Among 9 crystals of space group I-42d, I looked for one with a mean nearest-neighbour distance of 2.8815 Å within 0.0400 Å, calculating the mean nearest-neighbour distance with SevenNet-l3i5 in SevenNet 0.13.0 for one candidate at a time. The candidates and their known mean atomic masses are shown in the table below.

| candidate | mean atomic mass (u) |
|---|---|
| CdSnAs2 | 95.24 |
| AlCuO2 | 30.63 |
| ZnBeO2 | 26.60 |
| SiSn3 | 96.05 |
| Si2GeN4 | 26.40 |
| CdSiAs2 | 72.58 |
| LiInSe2 | 69.93 |
| ZnBeS2 | 34.63 |
| MgSiN2 | 20.10 |

For crystals of space group I-42d, previous results indicate that the mean nearest-neighbour distance is mostly larger when the mean atomic mass is higher. This guided my selection.

The search opened with Si2GeN4, which yielded 1.7672 Å.

This is too low, so I turned to a crystal with a higher mean atomic mass: SiSn3, whose mean atomic mass is 96.05 u. It gave 2.8560 Å.

This crystal is therefore the one I was looking for.